A worked example: biaxial strain in the (010) plane and the minimum direct gap of Si2GeN4 (Pm)

The task is to find the biaxial strain in the (010) plane at which Si2GeN4 (Pm) has a minimum direct gap of 3.72 eV. A result within 0.01 eV counts. We use PBE in GPAW. The answer must come from the settings we can actually run. Those are -2.25, -1.5, -0.75 and 0 %, and only those.

First try: 0 %. This gives 3.59 eV. The first run sat at the edge of the available settings. Its result was too low, so every remaining candidate lies on one side. We try -0.75 % and get 3.73 eV. The result lies within the tolerance. The search is over after two runs. An interpolation between runs puts exactly 3.72 eV at roughly -0.696 %.